# Finding the pressure that gives GeSn (zinc blende) the wanted volume per atom

We look for the pressure that gives GeSn (zinc blende) a volume per atom of 26.679 Å³, within 0.100 Å³. Each run is a GFN1-xTB calculation in tblite. Only the settings 0, 1.5, 3, 4.5 and 6 GPa can be used for the runs.

First we calculate at 3 GPa. This gives 27.120 Å³. The value so far is too high. Since pressure lowers the volume per atom, we move to 4.5 GPa. It gives 26.626 Å³. This is close enough to 26.679 Å³. We stop after two runs.